Goal for Re (hcp): find the pressure at which its lattice parameter a reaches 2.7295 Å, within 0.0010 Å. We calculate this with LDA in SIESTA. The available settings are limited to 0, 2.5, 5 and 10 GPa, and the answer must be sought among these.

At 0 GPa the first run comes out at 2.7345 Å. 5 GPa is the next setting to try, since the current value is too high and pressure usually shortens the lattice parameters. It comes out at 2.7245 Å.

The linear estimate says about 2.5 GPa. We ran the nearest available setting, 2.5 GPa, and got 2.7295 Å. This falls within the tolerance of the target, and the search ends after three runs.

Here are all the runs from above, in the order they were made:

\begin{tabular}{lr}
\hline
pressure (GPa) & a (Å) \\
\hline
0 & 2.7345 \\
5 & 2.7245 \\
2.5 & 2.7295 \\
\hline
\end{tabular}